The aim is to find, among 9 crystals of four elements, one with a maximum atomic spin moment of 3.64 μB to within 0.10 μB. Each candidate was calculated in turn with optB88-vdW in VASP. Relaxation of the structures had been done with r2SCAN ahead of these runs. Previous calculations provide the density of states near the Fermi level for every candidate, listed below.

```
candidate   structure  DOS within 0.2 eV of the Fermi level (states/eV per atom)
SrMnAgAs2       I-4m2                                                       0.27
SrMnNiAs2       I-4m2                                                       0.57
TaRuPb2O6      P4/mmm                                                       0.29
ScRuBi2O6      P4/mmm                                                       0.37
SrMnCuAs2       I-4m2                                                       0.38
HfRuPb2O6      P4/mmm                                                       0.40
Mn2GaAgTe4      I-42m                                                       0.14
SrMnAuAs2       I-4m2                                                       0.26
HfNb2CrC4         R3m                                                       0.40
```

The choice is guided by earlier results for crystals of four elements: in these, a higher density of states near the Fermi level usually comes with a smaller maximum atomic spin moment.

The search starts with Mn2GaAgTe4, giving 4.21 μB.

That is too high, so next is a crystal with a higher density of states near the Fermi level: SrMnAuAs2, at 0.26 states/eV per atom. It gives 3.71 μB.

So this is the one, and the search is complete after two runs.